### Which of the crystals of space group R3m that contain sulfur has the wanted band gap

Which of 8 crystals of space group R3m that contain sulfur has a band gap of 0.351 eV, within 0.070 eV? We calculate the band gap one candidate at a time with PBE+D3(BJ) in CP2K 2026.2. All structures were relaxed with PBE before these calculations.

The table below lists the known mean atomic mass of each candidate.

| candidate | mean atomic mass (u) |
|---|---|
| Ga2CS | 45.88 |
| ZnHgS2 | 82.52 |
| MgZn4S5 | 44.61 |
| LiAlS2 | 24.51 |
| Cd4SeS3 | 78.10 |
| In4CdAs4S | 90.34 |
| Cu3TeS3Cl | 56.23 |
| ZnS | 48.72 |

Among crystals of space group R3m that contain sulfur, a higher mean atomic mass mostly goes with a smaller band gap, according to earlier results. This guides our choice of candidates. The search begins with MgZn4S5 and obtains 2.107 eV. The result exceeds the target. Next comes In4CdAs4S, whose mean atomic mass is higher at 90.34 u, and it yields 0.000 eV. A straight line through the last two results places the target at a mean atomic mass of about 82.72 u. Among the remaining candidates, ZnHgS2 comes nearest, with 82.52 u, and gives 0.323 eV. That matches the target 0.351 eV within the tolerance, and the search stops at this crystal after three runs.